# Matching a target effective hole mass across crystals that contain tellurium

For 12 crystals that contain tellurium, WC calculations in FLEUR MaX-R8.1 determine the effective hole mass one crystal at a time until one matches 0.18 mₑ within 0.01 mₑ. Before these calculations, we relax all crystal structures with PBE. From earlier calculations, the band gap of every candidate is known:

```
candidate        structure  band gap (eV)
ZnBeTeSe              P3m1           1.18
ZnPbTeSe               R3m           0.62
ScBiSb2Te4Se2           Pm           0.72
ZnCdTe2               P3m1           0.50
MgZnTe2              P-4m2           1.36
MgTe           zinc blende           2.20
Ge2PbTe3             P-3m1           0.49
LiYTe2                 R3m           1.50
YBiTeO2               I4mm           0.67
LaAgTeS             P2_1/c           0.65
LaAgTeSe            P2_1/c           0.61
ZnPbTeSe              P3m1           0.67
```

The search draws on a trend from earlier results: crystals that contain tellurium with a larger band gap mostly have a larger effective hole mass.

The first candidate is ZnPbTeSe (P3m1), with an effective hole mass of 0.38 mₑ. The result exceeds the target. We pick ZnCdTe2, with a smaller band gap of 0.50 eV, and obtain 0.15 mₑ. To raise the value, the next candidate is LaAgTeSe, with a larger band gap of 0.61 eV. It gives 0.26 mₑ. After three runs, the search stops with no crystal found. The results and the search rule place the band gap of the wanted crystal between 0.50 eV and 0.61 eV. No untried candidate lies in this interval. The nearest value comes from ZnCdTe2, with 0.15 mₑ.